**The minimum optical phonon frequency across crystals that contain indium: a search for one value**

Our goal is a minimum optical phonon frequency of 60.3 cm⁻¹, within 2.0 cm⁻¹, among 10 crystals that contain indium. We compute the minimum optical phonon frequency of one candidate after another with PET-MAD-S 1.6+D3(BJ) in UPET.

We already know the bulk modulus of each candidate from previous calculations. The values are as follows.

| candidate | bulk modulus (GPa) |
|---|---|
| In2TeSe (R3m) | 26.8 |
| AlGaIn4As6 (Cm) | 60.6 |
| Al4In3As2P5 (Cm) | 71.6 |
| Ga7InTe3Se5 (P3m1) | 29.3 |
| GaInS2 (R3m) | 35.4 |
| AlIn4As5 (R3m) | 60.7 |
| LiIn3P2Te2 (P-4m2) | 42.2 |
| ScInN2 (I4_1/amd) | 200.4 |
| Ga7InSb8 (P3m1) | 50.0 |
| In3AsP2 (Imm2) | 63.7 |

Among crystals that contain indium, a higher bulk modulus mostly goes with a higher minimum optical phonon frequency, according to earlier results. This guides our next pick.

1. The first candidate is In2TeSe. It gives 35.1 cm⁻¹.
2. The value is too low. Next comes AlIn4As5, whose bulk modulus of 60.7 GPa is higher, and it gives 32.1 cm⁻¹.
3. Contrary to the rule of thumb, AlIn4As5 takes us further from the target. Clearly, the bulk modulus is not all that counts. Since the value lies below the target, we move to a higher bulk modulus and take In3AsP2, at 63.7 GPa. It yields 59.2 cm⁻¹.

This crystal meets the requirement, and we end the search.